In this example we had 13 crystals of space group P-3m1 and wanted to find one with a degree of spin polarisation near the Fermi level of 100 %, within 4 %. We calculated the degree of spin polarisation near the Fermi level with PBE in CP2K, one candidate at a time. The table below lists the mean atomic mass of each candidate, which was already known before the search.

```
candidate   mean atomic mass (u)
Cs2MnAuCl6                 73.04
LaTiAl2O6                  33.67
Mn3ZnTe4                   92.57
Ba2ZrVS6                   60.92
TiCrSe2                    64.45
ZrVPb2S6                   74.89
YScMn2O6                   33.97
CaMn3Te4                   89.41
CrPtSe2                   101.25
K2MnAuCl6                  54.28
Rb2MnAuCl6                 63.55
Mn3CoTe4                   91.77
LuScMn2O6                  42.58
```

Our choice was guided by earlier results for crystals of space group P-3m1. In those, a higher mean atomic mass had mostly come with a lower degree of spin polarisation near the Fermi level. The first candidate was Mn3CoTe4, and its degree of spin polarisation near the Fermi level came out as 13 %. We were below the target. Following the rule of thumb, we tried LuScMn2O6, whose mean atomic mass of 42.58 u is lower. The result was 95 %. From a linear estimate through the last two points, the target lay near a mean atomic mass of 39.58 u. The nearest candidate left was YScMn2O6, with 33.97 u. Its result was 99 %. The value lay within the tolerance, so this crystal was the one, and the search was complete after three runs.